For Ni3Pt2Si3Ge2 (P3m1), I searched for the pressure that gives a lattice parameter c of 13.13 Å within 0.01 Å, using PET-OMat-S in UPET. There are no runs outside 0, 3, 6 and 12 GPa, so intermediate settings cannot be checked.

A first run at 0 GPa yields 13.29 Å. Current result: too high. Pressure usually shortens the lattice parameters, so the correction points one way, and 3 GPa is the next run. It gives 13.24 Å. A straight-line estimate through the last two runs gives about 9.6 GPa. Running the nearest setting, 12 GPa, yields 13.13 Å. That is close enough to 13.13 Å to be within the tolerance, so no further runs are needed.

For reference, here are the runs in the sequence they were done.

| pressure (GPa) | c (Å) |
|---|---|
| 0 | 13.29 |
| 3 | 13.24 |
| 12 | 13.13 |